Goal: a lattice parameter c of 17.622 Å (tolerance 0.040 Å) for ScInGe2Te5 (P3m1), by adjusting the pressure. Method: rev-vdW-DF2 in VASP 6.6.1. Calculations can be carried out at 0, 1, 2 and 4 GPa and at no other setting.

At 0 GPa, the first result was 17.711 Å. So far the result is too high. It is known that pressure usually shortens the lattice parameters. On that basis I continued with 2 GPa, which gave 17.370 Å. Since 0 GPa and 2 GPa bracket the target, I tried 1 GPa, between them, and got 17.514 Å. I found no setting that gives 17.622 Å within the tolerance. The settings 0 GPa and 1 GPa are adjacent, and their results lie on either side of the target without reaching it. Of the two, 0 GPa comes closest with 17.711 Å. Interpolating linearly, the target would be reached at about 0.5 GPa.